Calculations with rev-vdW-DF2 in VASP are used to determine the biaxial strain in the (0001) plane at which VMoS4 (P-6m2) attains a density of 4.280 g/cm³, to within 0.007 g/cm³. Runs are possible at no settings other than 0, +0.5, +1 and +1.5 %, so the question can be answered only to within the spacing of this set.

At 0 %, the starting point, the result is 4.368 g/cm³. It is known that stretching a crystal usually lowers its density. With the current value too high, this fixes the side on which the search must continue, and the run with +1 % returned 4.300 g/cm³. The last two runs, joined by a straight line, suggest that the target is reached at about +1.29 %. We therefore take +1.5 %, the nearest setting, and obtain 4.267 g/cm³. No available setting gives a result within the tolerance. The target 4.280 g/cm³ falls between the results for the neighbouring settings +1 % and +1.5 %, yet both remain too far from it. Of these, +1.5 % comes closest, at 4.267 g/cm³. Interpolating linearly between them, the target would be reached near +1.30 %.